The aim is an elastic constant C12 of 73.1 GPa (tolerance 0.8 GPa) for TiAl (P4/mmm), to be reached by varying the pressure. Calculations use PBEsol in Quantum ESPRESSO. Runs can be carried out only at 0, 2, 4, 6 and 8 GPa, with no intermediate settings.

The search begins at 0 GPa, with a result of 68.0 GPa. The opening run at the edge of the range produced a value that is too low. With one side excluded, the search continues at 4 GPa, which yields 77.7 GPa. Linear estimation from the two latest runs gives about 2.1 GPa. The nearest available setting is 2 GPa, which returns 72.9 GPa. The run at 2 GPa gives 72.9 GPa, which meets the target of 73.1 GPa after three runs.